This search covers 11 crystals that contain iron. The target is a density of 7.98 g/cm³, within 0.20 g/cm³. PBEsol calculations in VASP are run for one candidate at a time.

For every candidate, the mean atomic mass is known in advance. It is listed below.

```
candidate,structure,mean atomic mass (u)
InFeH2O4,Amm2,29.58
Fe3Co4Pt,Cmmm,74.79
Mn3Fe6SiGe2,Immm,56.10
LaScFe2O6,R32,39.16
Nb2FeRuSb2,P-4m2,97.71
SrTiFe2O6,R32,34.32
Ga3Fe,P4_2/mnm,66.25
BaFe2O4,P6_322,44.72
Fe2Ni3Pt3,P4mm,109.13
MnFeGe,P6_3/mmc,61.14
AlFeO3,R32,26.16
```

Earlier results indicate a rule for crystals that contain iron. Those with a higher mean atomic mass mostly show a higher density. The search relies on this rule. The first candidate is AlFeO3. Its density comes out as 4.74 g/cm³. The value is below the target. The next candidate needs a higher mean atomic mass. Mn3Fe6SiGe2 has 56.10 u and gives 8.56 g/cm³. A straight line through the last two results puts the target at a mean atomic mass of about 51.55 u. Of the crystals left, BaFe2O4 comes nearest with 44.72 u, and it gives 4.81 g/cm³. After three runs, the screening stops without a suitable crystal. The wanted mean atomic mass should lie between 44.72 u and 56.10 u, given the results and the rule that guided the search. No candidate left to try falls inside this window. The nearest value came from Mn3Fe6SiGe2, with 8.56 g/cm³.